# Search for a specific maximum zone-centre phonon frequency without LO shift among crystals that contain germanium

The question is which of 17 crystals that contain germanium has a maximum zone-centre phonon frequency without LO shift of 687.2 cm⁻¹, within 20.0 cm⁻¹. The maximum zone-centre phonon frequency without LO shift was calculated for one candidate at a time, with SevenNet-l3i5 in SevenNet. From earlier calculations, the mean nearest-neighbour distance is already available for all candidates:

| candidate | structure | mean nearest-neighbour distance (Å) |
|---|---|---|
| Co3RuSi3Ge | R3 | 2.3301 |
| ZrHfGe2O8 | Pm | 1.8523 |
| Hf3Co3SiGe2 | P-6 | 2.5280 |
| Pd2Pt2Si3Ge | Pm | 2.4713 |
| PdPtSiGe | Pmc2_1 | 2.4602 |
| Co3NiSi3Ge | R3 | 2.3465 |
| WMoSi2Ge2 | Cm | 2.6620 |
| Ti2GeSnO6 | Fm-3m | 2.1192 |
| HfTiSi3Ge | C2 | 2.6285 |
| CoPt3Ge4 | Pm | 2.4546 |
| GeSeO | P2_13 | 2.2231 |
| V2Pd3PtGe2 | Pm | 2.6495 |
| NiSiGe | P6_3/mmc | 2.5278 |
| NiPdSiGe | Pmn2_1 | 2.4020 |
| ZrSi2Ge2C | Imm2 | 2.0674 |
| MgZnGe2O4 | P3m1 | 2.0225 |
| Mg2TiGeO6 | C2/m | 1.9621 |

The choice of the next candidate is guided by earlier results for crystals that contain germanium, in which a larger mean nearest-neighbour distance mostly coincided with a lower maximum zone-centre phonon frequency without LO shift.

For the first candidate, NiSiGe, the maximum zone-centre phonon frequency without LO shift comes out as 274.1 cm⁻¹. Since the result is below the target, I chose a crystal with a smaller mean nearest-neighbour distance, namely MgZnGe2O4 (2.0225 Å), which gave 603.5 cm⁻¹. Draw a straight line through the last two points. It reaches the target at a mean nearest-neighbour distance of roughly 1.8941 Å. ZrHfGe2O8, at 1.8523 Å, is the closest match left. It gives 841.1 cm⁻¹. A linear estimate from the last two results points to a mean nearest-neighbour distance near 1.9625 Å. The closest remaining candidate is Mg2TiGeO6, at 1.9621 Å, which gives 680.2 cm⁻¹. With this result, the crystal sought has been found, after four runs.